Reaching a target band gap in ZnCdHgS3 (P3m1) by varying the biaxial strain in the (0001) plane

The task is to find the biaxial strain in the (0001) plane that brings the band gap of ZnCdHgS3 (P3m1) to 2.00 eV, within 0.01 eV. Each run is a PBE0 calculation in PySCF 2.15.1. The geometries come from an earlier relaxation with PBEsol. Runs are available only at -3.6, -2.4, -1.2 and 0 %.

The search starts at 0 %, which gives 2.03 eV. The search starts at the edge of the range of settings. That first value is already too high. So every remaining candidate lies on one side. Next comes −1.2 %. The result is 2.02 eV. By a linear estimate, the target lies at about −3.6 %. The nearest setting available is −3.6 %, which yields 1.93 eV. Between −3.6 % and −1.2 % the value crosses the target. So we choose −2.4 % next, which gives 1.99 eV. This meets the target within the tolerance. The search took four runs. Exactly 2.00 eV would correspond to about −2.00 %, interpolated between the runs.

The table lists every run described above, in the order in which it was made.

| strain (%) | band gap (eV) |
|---|---|
| 0 | 2.03 |
| −1.2 | 2.02 |
| −3.6 | 1.93 |
| −2.4 | 1.99 |